# Searching point defects in crystals that contain zinc for a target change in volume per atom

Which of 10 point defects in crystals that contain zinc has a change in volume per atom of -0.843 %, within 0.200 %? To find out, we calculate the change in volume per atom with SevenNet-l3i5+D3(BJ) in SevenNet for one candidate after another. We already have the distance to the site's neighbours of every candidate from earlier calculations. These values are:

| candidate | crystal structure | defect | mean distance to neighbours (Å) |
|---|---|---|---|
| ZnBeSe2 | P3m1 | N-doped, cell of 36 atoms | 1.7417 |
| Zn4Hg4SeS7 | P3m1 | 14.3% Bi | 3.0231 |
| ZnSe2 | Pa-3 | As-doped, cell of 24 atoms | 2.5221 |
| Zn3Hg3Te5S | P3m1 | 16.7% Cu | 2.5831 |
| ZnTe | zinc blende | 12.5% Cd | 2.7765 |
| ZnCdTeSe | Pmm2 | 25% Bi | 2.7578 |
| HfZn2O4 | spinel | Sc-doped, cell of 28 atoms | 2.0005 |
| MgZn3O4 | I-42m | Al-doped, cell of 32 atoms | 1.8033 |
| ZnCdO2 | P3m1 | 11.1% In | 2.0739 |
| MgZnCd2O4 | Pm | 6.25% As | 2.4356 |

Earlier results for point defects in crystals that contain zinc show that those with a larger distance to the site's neighbours mostly have a larger change in volume per atom. This guides the choice of the next candidate.

First we calculate MgZnCd2O4 with 6.25% As, which gives 3.982 %. The value is too high, which points to a smaller distance to the site's neighbours. The next choice, N-doped ZnBeSe2 at 1.7417 Å, yields -3.656 %. The last two results, joined by a straight line, suggest a distance to the site's neighbours of about 1.9973 Å. Among those left, Sc-doped HfZn2O4 (2.0005 Å) is closest. The result is -0.631 %. The result lies above the target, so the search moves to a smaller distance to the site's neighbours. Al-doped MgZn3O4, at 1.8033 Å, gives -0.796 %. This crystal is the one the search was for. It took four runs to find it.